I want to find, among 11 crystals that contain sulfur, one with a Grüneisen parameter of 1.581, within 0.040. I compute the candidates one after another with PET-OMAD-S in UPET.

From earlier calculations I already have the formation energy for every candidate:

```
candidate  structure  formation energy (eV/atom)
Al2CdS4          I-4                       -0.97
Li8SeS3        Pm-3m                       -1.33
SrCa3S4        Pm-3m                       -2.20
NaLi3S2        Pn-3m                       -1.22
Zn2SeS         P-4m2                       -0.74
BaS        rock salt                       -2.11
MgHgS2         P-4m2                       -0.80
MgZn2S3         P3m1                       -1.01
K4Li4SeS3       I4mm                       -1.25
ZnBeS2          P3m1                       -0.92
Cd4Se3S        P-43m                       -0.58
```

Among crystals that contain sulfur, a higher formation energy has mostly gone with a smaller Grüneisen parameter in earlier results. I let this guide my choice. My first calculation is for BaS. It gives 1.371. Too low. The next candidate has a lower formation energy: SrCa3S4 (-2.20 eV/atom). The result is 1.574. With this crystal the target is met, and I end the search after two runs.